### Determination of the pressure that yields a target maximum zone-centre phonon frequency without LO shift in PbTiO3 (P4mm)

The target is a maximum zone-centre phonon frequency without LO shift of 599 cm⁻¹ for PbTiO3 (P4mm), within 2 cm⁻¹. The corresponding pressure is located by a sequence of PBEsol calculations in VASP. The set of settings at which runs are possible is limited to 0, 2.5, 5 and 7.5 GPa.

The first run, at 0 GPa, gives 653 cm⁻¹. The search began at an extreme of the available settings. The value obtained there was too high, which leaves only settings on one side. Of these, 2.5 GPa is taken next and gives 612 cm⁻¹. The last step was in the correct direction but too small. A further step to 5 GPa yields 598 cm⁻¹. The result is within the tolerance, so the search is complete after three runs.